The biaxial strain in the (0001) plane giving CaGaSiH (P3m1) a density of 3.51 g/cm³ (within 0.01 g/cm³) is sought. Each run uses PBEsol in GPAW. Runs are available only at -3, -1.5, 0, +1.5 and +3 %.

Initial setting +3 %, result 3.33 g/cm³. Value so far is too low. Since stretching a crystal usually lowers its density, the next setting is +1.5 %, which gives 3.39 g/cm³. A line through the last two results gives about −1.5 %. Nearest setting is −1.5 %, result 3.51 g/cm³. That meets the tolerance. No further runs needed.